The question was which of these 14 crystals that contain lithium reaches a minimum direct gap of 1.07 eV, give or take 0.10 eV. I worked through them one by one with PW91 in GPAW 26.7.0. All structures had been relaxed with PBEsol first, and I used them as they were.

The table below gives the mean atomic mass of each candidate, known before the search.

| candidate | mean atomic mass (u) |
|---|---|
| Li2H2SeO5 (P2_1) | 17.49 |
| Li2CuBr3 (P-3m1) | 52.86 |
| Li2HCl (R-3m) | 12.58 |
| LiNbO3 (R-3) | 29.57 |
| LiZn3SbO6 (R-3c) | 38.26 |
| Li2NbBiO6 (R3) | 41.18 |
| Li2TaSbO6 (R-3) | 41.26 |
| Li2NbVO6 (R3) | 25.37 |
| Li8HfO6 (R-3) | 22.00 |
| Li2Se (antifluorite) | 30.95 |
| LiScTe2 (R-3m) | 76.77 |
| Li2TaNbO6 (R-3) | 38.37 |
| Li2TaNbO6 (R3) | 38.37 |
| LiCu4BiO4 (C2) | 53.41 |

Among crystals that contain lithium, a higher mean atomic mass has mostly gone with a smaller minimum direct gap in earlier results. I let that steer which candidate to try.

The first crystal I calculated was Li2H2SeO5, which gave 4.29 eV. Too high. Next I took LiCu4BiO4, whose mean atomic mass is higher (53.41 u), and got 0.97 eV. That makes this the crystal I was after, matching 1.07 eV closely enough.